### Adjustment of share of Se replaced by S to reach the required Debye temperature of CdSe (zinc blende)

For CdSe (zinc blende), the share of Se replaced by S was sought at which the Debye temperature equalled 205.2 K to within 2.0 K. All runs used PBEsol in GPAW 26.7.0. The calculations could be set up at 0, 25, 50, 75 and 100 % and at no other settings.

The starting point was 25 %. The result was 192.6 K. This was too low. With only one run, the direction was not yet known, so a second run was made at 50 %. It gave 201.4 K. The change was in the right direction but too small. A run further on, at 75 %, gave 211.3 K. The search ended without a match. 50 % and 75 % were adjacent settings whose results bracketed 205.2 K, yet both fell outside the tolerance. 50 % came closest at 201.4 K, and a straight line between the two results reached the target at roughly 60 %.

All runs from the steps above were collected in the table below, earliest first.

| share replaced (%) | elastic Debye temperature (K) |
|---|---|
| 25 | 192.6 |
| 50 | 201.4 |
| 75 | 211.3 |